Which of 8 crystals of space group I-4 has a formation energy of −0.328 eV/atom, within 0.010 eV/atom? To answer this, the candidates are calculated one at a time with PBEsol in VASP.

For each candidate, the known mean atomic mass is listed below.

```
candidate,mean atomic mass (u)
In2HgSe4,107
ZnGaInTe4,109
LiZnPS4,33
MgCo4O5,34
Al4GaSb5,79
AlGa4P5,46
ZrSi2GeS8,40
ZnGa2Te4,102
```

For crystals of space group I-4, a higher mean atomic mass mostly goes with a higher formation energy. The search uses this as a guide.

First, MgCo4O5 is calculated. The result is −1.086 eV/atom.

This falls short of the target. The next crystal, ZnGaInTe4, has a higher mean atomic mass of 109 u. Its result is −0.323 eV/atom.

The result for ZnGaInTe4 is −0.323 eV/atom. This meets the target.